Finding the biaxial strain in the (100) plane that sets the mean nearest-neighbour distance of Sb4Te3S3 (C2/m)

Which biaxial strain in the (100) plane brings the mean nearest-neighbour distance of Sb4Te3S3 (C2/m) to 2.7789 Å within 0.0010 Å? Runs with MACE-MPA-0+D3(BJ) in MACE answer this. Calculations exist for -1.5, -0.75, 0, +0.75 and +1.5 % and for no other settings.

Starting at -0.75 % yields 2.7746 Å. Because stretching a crystal usually moves its atoms apart, a result that is too low calls for a move toward +0.75 %. That run gives 2.7841 Å. A straight line through the last two points gives about -0.07 %. The nearest available setting is 0 %. It yields 2.7795 Å. The result meets the tolerance. We stop here.